Among 17 crystals that contain cadmium, which has a Debye temperature of 377 K, within 10 K? To find out, we calculated the Debye temperature of one candidate at a time with PBEsol in VASP.

The table below gives the volume per atom for each candidate, as obtained in earlier calculations.

| candidate | volume per atom (Å³) |
|---|---|
| CdHg3TeS3 (P3m1) | 27.47 |
| MgCdTe2 (P3m1) | 33.83 |
| Cd2Rh (P4/mmm) | 20.39 |
| MgZnCd2O4 (P3m1) | 14.00 |
| TiCdN2 (I-42d) | 13.69 |
| Mg2ZnCdSeS3 (Amm2) | 23.01 |
| CdHg2S3 (I-4m2) | 25.28 |
| Cd2Si2SbAs3 (C2) | 25.19 |
| Al2CdS4 (I-4) | 22.10 |
| CdNi3N (Pm-3m) | 10.99 |
| HgCdTe2 (P3m1) | 34.48 |
| Cd2Si2Sb3As (C2) | 28.23 |
| MgZn8CdO10 (P3m1) | 12.25 |
| MgGa4CdO8 (F-43m) | 11.01 |
| Y2CdHg (P4/mmm) | 24.83 |
| CdHg2SeS2 (Cmc2_1) | 26.40 |
| MgCd2TeS2 (P3m1) | 27.08 |

Earlier results for crystals that contain cadmium show that those with a larger volume per atom mostly have a lower Debye temperature. We use this to guide the choice of candidates.

We started with MgCd2TeS2, which gives 207 K.

The value lies below the target. A crystal with a smaller volume per atom is therefore next: MgZnCd2O4, whose volume per atom is 14.00 Å³. It gives 304 K.

Too low a value calls for a smaller volume per atom. The next candidate is MgGa4CdO8, at 11.01 Å³, and it gives 498 K.

The linear estimate based on the last two results is a volume per atom of about 12.87 Å³. We therefore calculated MgZn8CdO10, whose volume per atom of 12.25 Å³ is the closest among those left, and obtained 377 K.

This crystal therefore meets the requirement, and no further candidates need to be calculated.